### Screening of crystals that contain calcium for a target Young's modulus

Target: a Young's modulus of 154.19 GPa, within 5.00 GPa, among 10 crystals that contain calcium. Each candidate is calculated separately with MACE-MPA-0 in MACE. Values of the mean nearest-neighbour distance from earlier calculations are given for each candidate in the table below.

\begin{tabular}{lr}
\hline
candidate & mean nearest-neighbour distance (Å) \\
\hline
Ca4SnAs (I4mm) & 3.1283 \\
CaTiSeO2 (P4/mmm) & 2.2528 \\
CaTaO3 (cubic perovskite) & 2.1767 \\
Ca2OsH6 (Fm-3m) & 1.9156 \\
Cs4CaPb3Br12 (Im-3m) & 3.2060 \\
Ca3ZnO4 (Pm-3m) & 2.3622 \\
CaMgNb2P4 (P4/mmm) & 2.6069 \\
BaSrCa2Sb2O (Imm2) & 2.8268 \\
CaMg3Se4 (Cm) & 2.6247 \\
Ca3PbO (Pm-3m) & 2.6563 \\
\hline
\end{tabular}

Trend for crystals that contain calcium from earlier results: larger mean nearest-neighbour distance, mostly lower Young's modulus. The search follows this trend. First, Ca3PbO is calculated, giving 96.23 GPa. The value is below the target. The next candidate, CaTaO3, has a smaller mean nearest-neighbour distance (2.1767 Å) and gives 155.09 GPa. This crystal satisfies the tolerance for the target value 154.19 GPa, which ends the search after two runs.